# Following the band gap of Cs2PdI6 (I4/mmm) as the thickness of a film with (100) faces changes, up to the target value

Here the task is to find which thickness of a film with (100) faces gives Cs2PdI6 (I4/mmm) a band gap of 0.669 eV, within 0.020 eV, and r2SCAN calculations in GPAW 26.7.0 do the work. Keep in mind, though, that runs are possible at 4.4, 8.9, 13.3 and 17.7 Å and nowhere in between.

First we try 13.3 Å. That gives 0.711 eV. We're too high, and we need a second point to see the trend, so we run at 8.9 Å. The result is 1.048 eV.

That step went the wrong way, so the next run is at 17.7 Å on the other side, giving 0.666 eV. That is within the tolerance of the target, so the search stops here.